# Finding the biaxial strain in the (0001) plane that gives Sc2AlInN4 (R-3m) a chosen density

For Sc2AlInN4 (R-3m), what biaxial strain in the (0001) plane gives a density of 5.410 g/cm³ within 0.010 g/cm³? Calculations with PBEsol, done in VASP 6.6.1, will tell us. Keep in mind that the search is limited to the settings -1.2, 0, +1.2 and +2.4 %, because runs can only be carried out at these.

At 0 %, the starting point, the calculation yields 5.512 g/cm³. The result so far is too high. Since stretching a crystal usually lowers its density, the next setting should lie on the side that corrects this, so we ran +1.2 %, which gave 5.414 g/cm³. This meets the target within the tolerance, and the search stops here. All together, two runs were made.